Which number of layers gives SnO (P4/nmm) a band gap of 1.09 eV, within 0.10 eV? Runs with PBE+D3(BJ) in Quantum ESPRESSO settle this. Restrict the search to 1, 2, 3 and 5 layers, since these are the only settings at which runs can be carried out.

At 3 layers the result is 0.49 eV. This is too low, and one run does not show which way to go, so a second run is made at 2 layers. It gives 1.03 eV. This is within the tolerance of the target, so the search ends here.